Target: a band gap of 1.572 eV for Ga3In9TeSe6S5 (P31m), within 0.030 eV. Calculations with r2SCAN+rVV10 in VASP 6.6.1 search over biaxial strain in the (0001) plane. All crystal structures had first been relaxed with PBE+D3(BJ). Runs can be made at -3, -2, -1 and 0 % and at no other settings.

At 0 %, the result is 0.966 eV. The first run sat at the edge of the settings and fell short. Only one side is left to try. −1 % comes next and yields 1.165 eV. On a straight line through the last two points, the target lies at about −3.0 %. A run at the nearest setting, −3 %, gives 1.554 eV. This is within tolerance of the target, 1.572 eV, and the search ends after three runs.